Among 9 crystals of space group Fd-3m, the aim is to find one with a minimum direct gap of 0.98 eV, within 0.10 eV, calculating one candidate at a time with PBEsol in SIESTA. Relaxed structures were taken from a prior step with PBE.

Listed below is the mean atomic mass of each candidate, which is already known.

| candidate | mean atomic mass (u) |
|---|---|
| Ta2Ge2O7 | 56.3 |
| Ta2Sn2O7 | 64.7 |
| CO2 | 14.7 |
| Ge3N4 | 39.1 |
| MgMnSe2 | 59.3 |
| SiO2 | 20.0 |
| Ta2Pb2O7 | 80.8 |
| SnO2 | 50.2 |
| GeO2 | 34.9 |

For crystals of space group Fd-3m, earlier results indicate that a higher mean atomic mass usually comes with a smaller minimum direct gap. The search uses this as a guide.

A first calculation for GeO2 yields 2.28 eV. Since the value is too high, a crystal with a higher mean atomic mass is chosen next. This is SnO2, with 50.2 u, and it gives 1.04 eV. This crystal is therefore the one that was sought.